For TiNbSi2Ge2 (C2), the aim is to find the biaxial strain in the (100) plane at which the mean nearest-neighbour distance comes to 2.616 Å within 0.002 Å. Calculations with PBE, carried out in VASP, settle the matter. The calculations, however, can be carried out only at the settings -1.6, -0.8, 0, +0.8 and +1.6 %, and the answer must therefore be sought among these values.

The first run, at 0 %, gives 2.600 Å. It is known that stretching a crystal usually moves its atoms apart. With the current value too low, this fixes the side on which the search must continue, and the run with +1.6 % returned 2.616 Å. That is close enough to 2.616 Å, so no further run is needed.